The aim was to find the biaxial strain in the (001) plane at which the maximum zone-centre phonon frequency without LO shift of Si2GeC (I-42d) reached 722 cm⁻¹, within 1 cm⁻¹. Calculations with LDA in CP2K 2026.2 were used. Runs were possible only at -1, 0, +1 and +2 %.

The search started at +2 %, which gave 697 cm⁻¹. The search opened at an extreme setting. The value there was under the target, so the next run moved inward to +1 %, which yielded 705 cm⁻¹.

A linear estimate from the last two runs put the target near −1.1 %. The run at −1 %, the closest setting available, gave 722 cm⁻¹. This was within the tolerance, and the search for 722 cm⁻¹ ended after three runs.